Which of 11 crystals of three elements has a band gap of 1.44 eV, within 0.20 eV? The band gap is calculated for one candidate at a time. The calculations use MS2 in GPAW 26.7.0. A separate method was used for the structures. They were relaxed with PBEsol first. The table lists the mean atomic mass of each candidate. These values are already known.

```
candidate,structure,mean atomic mass (u)
B3BiO6,C2,34
AlCuS2,P6_3/mmc,39
Li2ClF,P4/mmm,17
Al4Sb3As,P-43m,69
ZnCdTe2,P-4m2,108
SrPd2P2,I4/mmm,72
ZrSiO4,P4/nbm,31
CuAgAu,I4mm,123
ScInN2,P3m1,47
TiWN2,P-6m2,65
Ga3AlAs4,Pc,67
```

Earlier results for crystals of three elements show a trend. Those with a higher mean atomic mass mostly have a smaller band gap. This guides the choice.

First comes ZrSiO4. Its result is 3.85 eV. The value is too high. The next crystal, Ga3AlAs4, has a higher mean atomic mass: 67 u. It gives 1.14 eV. Draw a straight line through the last two results. It reaches the target near a mean atomic mass of 63 u. The closest remaining candidate is TiWN2, with 65 u. Its result is 0.00 eV. This step went the wrong way. TiWN2 was chosen for its mean atomic mass, but the result moved away. The mean atomic mass alone does not decide. The search continues. To raise the result, ScInN2, with a lower mean atomic mass of 47 u, is calculated next: 1.48 eV. This crystal meets the target of 1.44 eV. The search is complete.